The density of states near the Fermi level of films with (001) faces that contain niobium: locating a target value

Which crystal has a density of states near the Fermi level of 1.293 states/eV per atom, within 0.030 states/eV per atom? There are 12 films with (001) faces that contain niobium to choose from. We calculate the density of states near the Fermi level for one at a time, with PBE in GPAW 26.7.0. The table lists the mean nearest-neighbour distance for each candidate. These values come from earlier calculations.

```
candidate,crystal structure,film,mean nearest-neighbour distance (Å)
NbPS(001),Immm,6.0 Å,2.4523
Nb(001),bcc,16.5 Å,2.8059
Hf2Nb3C5(001),–,"11 Å, Hf at the surface",2.2092
ZrNbC2(001),–,"9 Å, Zr at the surface",2.2297
HfNbC2(001),–,"9 Å, Hf at the surface",2.2240
Ta2NbC3(001),I4/mmm,6.7 Å,2.1673
HfTaNbGe6(001),–,"14 Å, Hf at the surface",2.6943
NbWMo(001),Cmcm,4.6 Å,2.6381
NbWMoSi6(001),–,"10 Å, Nb at the surface",2.5947
NbV2Si6(001),C222,6.4 Å,2.5213
NbW2Si6(001),C2/m,13.5 Å,2.5663
HfTaNbC3(001),–,"10 Å, Nb at the surface",2.2159
```

Earlier results for films with (001) faces that contain niobium show that those with a larger mean nearest-neighbour distance mostly have a higher density of states near the Fermi level. We use this to choose the next candidate.

1. We start with NbWMo(001). The result is 1.139 states/eV per atom.
2. The result lies below the target. So we turn to HfTaNbGe6(001), which has a larger mean nearest-neighbour distance of 2.6943 Å. Its value is 0.517 states/eV per atom.
3. The value for HfTaNbGe6(001) went away from the target. The mean nearest-neighbour distance is clearly not the only factor. The search continues. We are too low. A crystal with a larger mean nearest-neighbour distance should help. Nb(001) has 2.8059 Å and gives 1.275 states/eV per atom.

This matches the target of 1.293 states/eV per atom, so this crystal is the answer.